This part of the data set asks which of 9 crystals of three elements has an effective electron mass of 0.32 mₑ, within 0.03 mₑ. The effective electron mass is calculated for one candidate at a time with SCAN in VASP 6.6.1. The geometries were not relaxed with the method used for the values here, but with r2SCAN+D3(BJ).

For each candidate, the band gap is already known from previous calculations. These values are listed below.

| candidate | band gap (eV) |
|---|---|
| MgSn5O6 (P4mm) | 0.6 |
| H3C3S (P2_1/c) | 1.6 |
| MoSeS (P6_3mc) | 0.9 |
| HfPt2S6 (P-31m) | 1.3 |
| Sn3Se4S2 (P3m1) | 0.9 |
| HgPbTe2 (R3m) | 0.5 |
| MgGeO3 (Pnma) | 3.9 |
| GeSn2Se6 (C2/m) | 0.4 |
| MgSn5O6 (Cm) | 0.9 |

Earlier results for crystals of three elements show that those with a larger band gap mostly have a larger effective electron mass. This guides the choice of candidates. First, MgGeO3 is calculated. Its effective electron mass is 0.40 mₑ. The last result is too high, so a crystal with a smaller band gap is next: H3C3S, whose band gap is 1.6 eV. It gives 2.89 mₑ. H3C3S did not follow the rule of thumb: its result lies further from the target. The band gap is therefore not all that matters. The search goes on. To bring the result down, the search picks a crystal with a smaller band gap: GeSn2Se6 (0.4 eV). It gives 0.33 mₑ. The search stops here, since this crystal is the one that was looked for.